### Minimum direct gap of K4TaInCl12 (R-3m) as a function of biaxial strain in the (0001) plane: locating a target value

For K4TaInCl12 (R-3m), the biaxial strain in the (0001) plane is sought at which the minimum direct gap equals 1.748 eV within 0.020 eV. The search uses PBEsol as implemented in GPAW 26.7.0. The available runs are restricted to -3, -1.5, 0, +1.5 and +3 %.

At 0 %, the starting point, the result is 1.667 eV. This is below the target, and a single run does not show which way to move, so a second run is made at +1.5 %. It gives 1.740 eV. This is within tolerance of the target, so the search ends here.